**Matching a target formation energy among crystals of four elements**

Among 14 crystals of four elements, one with a formation energy of -1.65 eV/atom, within 0.10 eV/atom, was sought. Candidates were calculated one after another with MACE-MPA-0, using MACE.

The mean nearest-neighbour distance of each candidate, known from earlier calculations, was as follows.

\begin{tabular}{lrr}
\hline
candidate & structure & mean nearest-neighbour distance (Å) \\
\hline
KNaHCl & I-4m2 & 2.6114 \\
Mg2Cu4SiSn & P-6m2 & 2.4635 \\
Hf2Pt3Ir3B2 & P4mm & 2.2287 \\
Hf2Ti2VN5 & C2/m & 2.1048 \\
TaW3Si4Ge4 & Cm & 2.6462 \\
Co2PtRuSi8 & Pmmm & 2.3497 \\
YTlSeO & Pmm2 & 2.5013 \\
BaZr2PbO6 & P4mm & 2.2188 \\
Lu2NbAlO7 & Cm & 1.8953 \\
HfZn2SiO6 & R3 & 1.8796 \\
AlIn2Sb2N & P3m1 & 2.3954 \\
SrCa3As2H2 & Fmmm & 2.5651 \\
Ba2CaNb3O9 & Cmmm & 2.2135 \\
Zn2HgSeS2 & P3m1 & 2.4310 \\
\hline
\end{tabular}

For crystals of four elements, earlier results indicated that the formation energy was mostly higher where the mean nearest-neighbour distance was larger. This rule guided the search. For the first candidate, HfZn2SiO6, the result was -2.49 eV/atom. The result was too low, so a crystal with a larger mean nearest-neighbour distance was taken next: Hf2Ti2VN5, whose mean nearest-neighbour distance is 2.1048 Å. It gave -1.65 eV/atom. This was the crystal sought, and the search ended after two runs.